To find the share of Sn replaced by C giving Si3Sn (P3m1) a mean nearest-neighbour distance of 2.07 Å (tolerance 0.01 Å), a series of PBE calculations was carried out in GPAW. The settings open to calculation are limited to 0, 25, 50, 75 and 100 %.

The initial calculation, at 100 %, returns 2.04 Å. A value below the target from the first run, taken at an end of the range, leaves only one direction open. Next in that direction is 75 %, with a result of 2.11 Å. No setting meets the tolerance. The target of 2.07 Å lies between the results for the neighbouring settings 75 % and 100 %, but neither is close enough. The nearer is 100 %, with 2.04 Å, and a straight line between the two results reaches the target at about 89 %.